Screening crystals of space group I4/mmm by c-axis phonon-limited resistivity at 300 K

The search covers 9 crystals of space group I4/mmm and looks for a c-axis phonon-limited resistivity at 300 K of 3.72 μΩ cm ± 0.80 μΩ cm. Each candidate gets its own PBEsol calculation in the unnamed plane-wave code. The table lists the Drude plasma energy of every candidate, taken from earlier calculations.

\begin{tabular}{lr}
\hline
candidate & Drude plasma energy (eV) \\
\hline
NbNi3 & 4.20 \\
TaNi3 & 4.28 \\
NbW2 & 7.14 \\
Pt3W & 5.10 \\
NbPd3 & 4.45 \\
AuPt2 & 6.35 \\
VNi3 & 3.87 \\
HfCu2Si2 & 3.45 \\
InPd3 & 5.68 \\
\hline
\end{tabular}

Among crystals of space group I4/mmm, earlier results show that a higher Drude plasma energy mostly goes with a lower c-axis phonon-limited resistivity at 300 K. This guides the choice.

The first calculation treats Pt3W and yields 24.97 μΩ cm. That is too high, so the next candidate has a higher Drude plasma energy: NbW2, at 7.14 eV. It gives 3.85 μΩ cm. This crystal meets the target of 3.72 μΩ cm. The search ends after two runs.